Which of 11 crystals of space group R3m has a density of 4.3 g/cm³, within 0.1 g/cm³? To answer this, the density is calculated for one candidate at a time with r2SCAN in VASP.

The mean atomic mass is already known for every candidate and is listed below.

```
candidate	mean atomic mass (u)
Ga4In3As5P2	76
AlIn3Sb2P2	85
AlBAs2	47
PbZrO3	69
Al7As6P	48
MgScGaO4	29
HgRuP2	91
CdSnTe2	122
InAlSb2	96
Ga4InSbP4	64
Ga7Sb2P5	63
```

Among crystals of space group R3m, a higher mean atomic mass has mostly gone with a higher density in earlier results. The choice of candidate follows this. As a starting point, PbZrO3 is calculated, giving a density of 7.8 g/cm³. A lower mean atomic mass is needed after this high result, and MgScGaO4, at 29 u, is calculated next, giving 4.3 g/cm³. The result matches the target of 4.3 g/cm³ within the tolerance, so this is the crystal that was looked for.